# Searching crystals of space group C2/m that contain carbon for a target formation energy

This search asks which of 12 crystals of space group C2/m that contain carbon has a formation energy of -0.69 eV/atom, within 0.06 eV/atom. We calculate the formation energy with PET-OMat-S in UPET, one candidate at a time.

From earlier calculations, the mean nearest-neighbour distance of every candidate is known:

| candidate | mean nearest-neighbour distance (Å) |
|---|---|
| Al8Sn3C3 | 2.16 |
| Al8Ge3C3 | 2.12 |
| Hf2TaW2C5 | 2.20 |
| Ta2MoC3 | 2.21 |
| TaNb4C5 | 2.23 |
| TaNbC2 | 2.23 |
| Al8Si3C3 | 2.11 |
| ZrHf2C2N | 2.30 |
| Ti5C2N3 | 2.12 |
| TaV2WC4 | 2.12 |
| Zr8C3N5 | 2.31 |
| Zr2TaMoC4 | 2.25 |

The search draws on a trend from earlier results: crystals of space group C2/m that contain carbon with a larger mean nearest-neighbour distance mostly have a lower formation energy. For TaV2WC4, the first candidate, the calculation yields -0.34 eV/atom. That is too high, so the next candidate has a larger mean nearest-neighbour distance: Al8Sn3C3, at 2.16 Å. It gives 0.22 eV/atom. Contrary to the rule of thumb, Al8Sn3C3 moves the result away from the target, so the mean nearest-neighbour distance does not tell the whole story. To bring the value down, the next candidate is ZrHf2C2N, with a larger mean nearest-neighbour distance of 2.30 Å. It gives -1.32 eV/atom. A linear estimate from the last two results places the target near a mean nearest-neighbour distance of 2.24 Å. The closest remaining candidate is Zr2TaMoC4, at 2.25 Å, which yields -0.65 eV/atom. This crystal meets the target, and the search ends.